# Search over biaxial strain in the (0001) plane for a target in-plane stress in Au5Sn (R32)

At which biaxial strain in the (0001) plane does the in-plane stress of Au5Sn (R32) come to −3.68 GPa, to within 0.60 GPa? Calculations with PBEsol in the unnamed code are used to answer this. Calculations are available only at the following settings: -3, -1.5, +1.5 and +3 %.

The search begins at −3 %, where the result is −7.25 GPa.
So far the result is too low. It is known that more stretching needs more tensile stress. The search therefore moves to −1.5 %, which yields −3.44 GPa.
The result is within the tolerance, so no further run is needed. In total, two runs were made.
By interpolation between the results, the setting for exactly −3.68 GPa is estimated at about −1.59 %.